Setting the lattice parameter c of NaInGeS4 (P6_3) by varying the pressure

We search for the pressure that sets the lattice parameter c of NaInGeS4 (P6_3) to 10.9722 Å within 0.0800 Å. Each run uses PBE in VASP 6.6.1. Calculations are available only at 0, 2, 4 and 8 GPa.

We start at 2 GPa. This gives 11.4406 Å. The result to date is too high. The next step follows from the fact that pressure usually shortens the lattice parameters. Setting 4 GPa gives 11.0165 Å. This agrees with the target within the tolerance, and the search ends.